We searched for the biaxial strain in the (0001) plane that brought the volume per atom of MoTeSe (P3m1) to 23.233 Å³, within 0.040 Å³, using rev-vdW-DF2 calculations performed with Quantum ESPRESSO. The grid of settings comprised -0.75, 0, +0.75 and +1.5 % only.

The first run, at 0 %, gave 22.970 Å³. Because stretching a crystal usually gives it more volume, and the result up to that point was too low, +0.75 % was chosen next. It gave 23.217 Å³. This lay close enough to the target of 23.233 Å³, and the search stopped after two runs.